The aim is to find the biaxial strain in the (100) plane for which Fe3Ni2 (C2/m) has a maximum atomic spin moment of 2.520 μB, with a tolerance of 0.005 μB. Each run is a calculation with PBEsol in FLEUR. Calculations are available only at the following settings: -2.4, -1.2, 0, +1.2 and +2.4 %.

Starting at 0 %, we obtain 2.507 μB.

Too low. Since one point says nothing about the direction, we make a second run at +2.4 %, which gives 2.547 μB.

From a linear estimate based on the last two runs, the target should lie at about +0.8 %. Running at +1.2 %, the closest available setting, gives 2.521 μB.

Since this is within the tolerance, the search is complete.